Screening crystals of three elements for a target effective hole mass

The question here is which of 13 crystals of three elements has an effective hole mass of 0.51 mₑ, to within 0.07 mₑ. I calculated the effective hole mass of the candidates one after another with LDA, using the unnamed code.

From earlier calculations, I compiled the band gap of all candidates, as listed below.

```
candidate,band gap (eV)
Mg6As3P (R-3m),0.66
Zr3HfO8 (P4/mmm),3.32
Al3AsP2 (P3m1),1.21
ScAlO3 (R3c),4.75
K3NaGa6 (I4mm),0.43
ThSiO4 (I4_1/amd),5.03
LiScO2 (P6_3/mmc),3.87
MgCN2 (R-3m),3.56
ZrTi3O8 (Cmmm),1.97
Li8GeO6 (P6_3cm),3.86
Sc3In2N5 (R-3m),1.10
B4P3N (Cm),0.38
LuTaO4 (P-4m2),2.01
```

Within crystals of three elements, earlier calculations show that the effective hole mass mostly rises together with the band gap, such that a larger band gap means a larger effective hole mass. The search followed this trend.

1. The search opened with ScAlO3, which yielded 1.10 mₑ.
2. That is too high. Moving to a smaller band gap, I calculated MgCN2, whose band gap is 3.56 eV, and found 1.14 mₑ.
3. With MgCN2, the value went the wrong way, despite the rule of thumb. I conclude that the band gap is not all that counts, and I continued with the remaining candidates. Since the result is above the target, the next candidate was LuTaO4, with a smaller band gap of 2.01 eV. This gave 1.42 mₑ.
4. The result for LuTaO4 moved away from the target, contrary to the rule of thumb, so the band gap is evidently not all that matters. I continued the search nonetheless. Since the result is above the target, the next candidate was B4P3N, with a smaller band gap of 0.38 eV. This gave 0.36 mₑ.
5. A linear estimate from the last two results places the target near a band gap of 0.61 eV. The nearest remaining candidate is Mg6As3P, with 0.66 eV, which gave 0.47 mₑ.

The crystal thus meets the criterion, and the search was complete after five runs.